**Search for the strain along [11-20] under uniaxial stress that sets the isotopically pure lattice thermal conductivity at 300 K of MgGeN2 (R-3m)**

We determine, with PET-OMAD-S calculations in UPET, the strain along [11-20] under uniaxial stress that brings the isotopically pure lattice thermal conductivity at 300 K of MgGeN2 (R-3m) to 20.6 W/(m K) within 0.1 W/(m K). The available settings are limited to -1, -0.5, 0, +0.5 and +1 %.

The search begins at 0 %, with a result of 21.2 W/(m K). This lies above the target, and the direction is not yet known. The second run, at +1 %, gives 19.8 W/(m K). From a linear estimate through the last two points, the target lies at about +0.43 %. The run at the nearest available setting, +0.5 %, gives 20.6 W/(m K). The target value 20.6 W/(m K) is reached within the tolerance, which ends the search.